I looked for the biaxial strain in the (0001) plane that gives MnSnCl6 (R3) a volume per atom of 25.7 Å³, allowing 0.1 Å³ either way. The calculations use rev-vdW-DF2 in VASP. The available runs cover 0, +1, +2 and +3 % and nothing in between.

Starting at 0 %, I obtain 25.3 Å³. With the value too low, I used what is known from physics: stretching a crystal usually gives it more volume. That pointed me to +1 %, and the run gave 25.7 Å³. This lies close enough to the target of 25.7 Å³, and I stopped after two runs.